## Ge4Sn (R3m): matching a target volume per atom by varying the biaxial strain in the (010) plane

The question was at which biaxial strain in the (010) plane the volume per atom of Ge4Sn (R3m) reached 27.2 Å³, within 0.1 Å³. We answered it with PBE calculations in VASP 6.6.1. We could run the calculations at -1.2, 0, +1.2 and +2.4 % and at no other settings.

The search began at 0 %, which gave 26.3 Å³.

We had a value that was too low. The physics was clear: stretching a crystal usually gives it more volume. So +2.4 % came next. Its result was 27.2 Å³.

The result was close enough to the target of 27.2 Å³. The search ended after two runs.